# How I found the share of Cl replaced by Br for a chosen band gap in NaCl (rock salt)

I searched for the share of Cl replaced by Br at which the band gap of NaCl (rock salt) comes to 4.95 eV, with a tolerance of 0.05 eV, running PBE in Quantum ESPRESSO 7.5. For this I'm restricted to runs at 0, 25, 50, 75 and 100 %.

At 50 % the first calculation gives 4.44 eV.

The value is below the target, and with a single point I can't tell the direction, so I tried 25 % next, which gives 4.70 eV.

Linearly, the last two runs point to about 1 %. I used 0 %, the nearest available setting, which comes out at 4.98 eV.

This is close enough to 4.95 eV, so no further runs were needed.